This study addressed the biaxial strain in the (001) plane required for a band gap of 1.122 eV in Zn2SeS (P-4m2), within 0.010 eV. The band gap was calculated with rVV10 using VASP. Only the settings 0, +0.75, +1.5 and +2.25 % were available for the calculations.

The first run, at +2.25 %, gave 1.086 eV. An extreme setting was used first, and its result was too low. This left settings on one side only. Of these, +0.75 % was calculated next, with a result of 1.187 eV. Drawing a straight line through the last two points gave an estimate of about +1.72 %. The nearest available setting was +1.5 %, which gave 1.144 eV. Between +1.5 % and +2.25 %, two adjacent settings, the result crossed the target of 1.122 eV without either value falling within the tolerance. The nearest result, 1.144 eV, was obtained with +1.5 %. By linear interpolation, the target corresponded to about +1.78 %.

The runs described above were made in the order shown below.

| strain (%) | band gap (eV) |
|---|---|
| 2.25 | 1.086 |
| 0.75 | 1.187 |
| 1.5 | 1.144 |